Electron affinity of YPO4 (I4_1/amd) versus thickness of a film with (110) faces: search for a target value

Target: an electron affinity of 2.37 eV for YPO4 (I4_1/amd), within 0.02 eV. The thickness of a film with (110) faces is varied, and each run is calculated with r2SCAN+rVV10 in the unnamed plane-wave code. Only the settings 4.9, 7.3, 9.7 and 12.2 Å are accessible to the calculations.

A first run at 4.9 Å gives 2.60 eV. With the value of the first run too high at the extreme setting, the search can proceed in one direction only. It continues with 9.7 Å, giving 2.28 eV.

With the target bracketed by 4.9 Å and 9.7 Å, the run at 7.3 Å gives 2.37 eV. This lies within the tolerance, and the search is complete.

The runs, listed in the order in which they were made:

| thickness (Å) | electron affinity (eV) |
|---|---|
| 4.9 | 2.60 |
| 9.7 | 2.28 |
| 7.3 | 2.37 |